This brief looks among 12 films that contain zirconium for one with a density of states near the Fermi level of 0.357 states/eV per atom, with a tolerance of 0.040 states/eV per atom. Runs use PBEsol in Quantum ESPRESSO, one candidate at a time. Earlier calculations give the mean nearest-neighbour distance of each candidate:

| candidate | crystal structure | film | mean nearest-neighbour distance (Å) |
|---|---|---|---|
| ZrCuSi2(100) | P4/nmm | 3.7 Å | 2.361 |
| Sc5ZrAl3(10-10) | – | 13 Å, Zr at the surface | 2.841 |
| ZrIr2MoSi2(100) | Pmn2_1 | 5.7 Å | 2.444 |
| ZrHfCN(11-20) | R3m | 8.1 Å | 2.184 |
| Zr3Cu2Rh(100) | Cmmm | 6.8 Å | 2.698 |
| ZrTiSi2(010) | Pmn2_1 | 13.4 Å | 2.501 |
| ZrHfRu2Sb2(11-20) | R3m | 4.4 Å | 2.483 |
| ZrTiS2(110) | P4mm | 7.4 Å | 2.421 |
| Zr2Ir(101) | I4/mcm | 8.5 Å | 2.647 |
| Zr4ZnPt(100) | C2/m | 5.4 Å | 2.755 |
| ZrRuAs(10-10) | P-62m | 11.3 Å | 2.571 |
| ZrTi2N3(10-10) | P-3m1 | 8.0 Å | 2.017 |

Within films that contain zirconium, earlier results link a larger mean nearest-neighbour distance to a higher density of states near the Fermi level in most cases. I let this steer the search.

First, ZrHfCN(11-20): 0.261 states/eV per atom.

Since the value falls short, I move to a larger mean nearest-neighbour distance and choose ZrTiS2(110) (2.421 Å). The result is 0.750 states/eV per atom.

That is too high, so I turn to a crystal with a smaller mean nearest-neighbour distance: ZrCuSi2(100), at 2.361 Å. It gives 0.658 states/eV per atom.

Search ended without a match. The results and the guiding rule point to a mean nearest-neighbour distance between 2.184 Å and 2.361 Å, but none of the remaining candidates falls in that interval. Closest result: ZrHfCN(11-20), with 0.261 states/eV per atom.